A target lattice parameter a of 3.63 Å, with a tolerance of 0.03 Å, is set for MgI2 (CdI2 type). The required share of I replaced by Cl is located by calculations with rev-vdW-DF2 in VASP 6.6.1. No settings other than 0, 16.7, 83.3 and 100 % can be used for runs.

The first run, at 16.7 %, gives 4.08 Å.

A second run at 100 % is needed, because the first value is too high and one run gives no direction. It yields 3.63 Å. With this, 3.63 Å is reached within the tolerance, and no further setting is tried.